## Finding the pressure that gives LiTi3O4 (Cmmm) a chosen volume per atom

This section searches for the pressure that brings the volume per atom of LiTi3O4 (Cmmm) to 8.355 Å³, to within 0.040 Å³, using r2SCAN calculations in the unnamed plane-wave code. Runs are possible at 0, 5, 10, 15 and 20 GPa, and not at any setting in between.

Starting at 0 GPa, the calculation gives 9.090 Å³.

Here the value is too high, and pressure lowers the volume per atom. This points to 5 GPa as the next setting, which yields 8.884 Å³.

A linear estimate from the last two results places the target near 17.8 GPa, so the next run is at 20 GPa, the closest setting. It gives 8.382 Å³.

This meets the target of 8.355 Å³ within the tolerance, and no further runs are needed.